To find the pressure at which the lattice parameter a of Ga2AgAu (Heusler) comes to 6.462 Å (within 0.010 Å), I did a series of PBE calculations with GPAW 26.7.0. For the setting itself, the options are limited to 0, 3, 6 and 12 GPa.

At 0 GPa, the first result was 6.617 Å. With the current value too high, and given that pressure usually shortens the lattice parameters, the sensible next step was 6 GPa. It produced 6.465 Å. Since that falls inside the tolerance, no further runs were needed. In total it took two runs.